**Target distance to the site's neighbours for Hf4CN (Cmmm): search over share of Hf replaced by V**

For Hf4CN (Cmmm), the share of Hf replaced by V giving a distance to the site's neighbours of 2.143 Å within 0.010 Å is located by calculations with PET-OMat-S in UPET 0.3.1. Runs can be performed at 0, 6.25, 12.5 and 25 %, and at no other setting.

A first calculation at 0 % gives 2.256 Å.

The first run used the extreme setting at one end of the available range, and its value was already too high. Only settings on one side of it could therefore bring the value down, and the next run used 6.25 %, which gave 2.143 Å.

This lies within the tolerance of the target value, and the search ends here.